# Locating the pressure that sets the band gap of Ba2Sn3PbO9 (P4/mmm)

We searched for the pressure at which the band gap of Ba2Sn3PbO9 (P4/mmm) equals 2.96 eV to within 0.04 eV. All runs used mBJ as implemented in VASP. The geometries come from an earlier relaxation with r2SCAN. The calculations are limited to 0, 2.5, 5, 7.5 and 10 GPa.

We started at 0 GPa and obtained 2.72 eV. The search began at an extreme setting. That run gave a value below the target. All remaining candidates therefore lie on one side. The next run, at 2.5 GPa, gives 2.93 eV. This lies within the tolerance of the target value. No further runs are needed.